# A search among films with (110) faces for a given electron affinity

Which of 13 films with (110) faces has an electron affinity of 4.83 eV, within 0.10 eV? The electron affinity is calculated for one candidate at a time, with MS2 in VASP. These calculations start from structures relaxed with a different method, r2SCAN. The table below shows the band gap for each candidate. The values come from earlier calculations.

```
candidate,crystal structure,film,band gap (eV)
Ta2O5(110),C2/c,9.1 Å,3.21
SnS2(110),I-42d,11.7 Å,1.97
InN(110),zinc blende,10.6 Å,0.45
InSb(110),zinc blende,9.2 Å,0.83
HfSnS4(110),Imma,10.4 Å,1.43
Pb2SeS(110),P4/mmm,6.0 Å,1.68
HgTe(110),zinc blende,11.5 Å,0.45
CaSe(110),rock salt,10.4 Å,2.10
CdSe(110),zinc blende,8.8 Å,1.66
MgO(110),zinc blende,16.3 Å,3.20
InAgSe2(110),I-42d,13.1 Å,1.05
YAsO4(110),I4_1/amd,10.0 Å,4.01
Na2Se(110),antifluorite,14.5 Å,2.46
```

Among films with (110) faces, a larger band gap mostly goes with a smaller electron affinity. This follows from earlier results and guides the search.

The first candidate is InSb(110). Its electron affinity comes out at 3.86 eV. Since the value is too low, we move to a smaller band gap. The candidate is InN(110) (0.45 eV), which gives 4.79 eV. The result is close enough to the target of 4.83 eV. This crystal is the answer, found after two runs.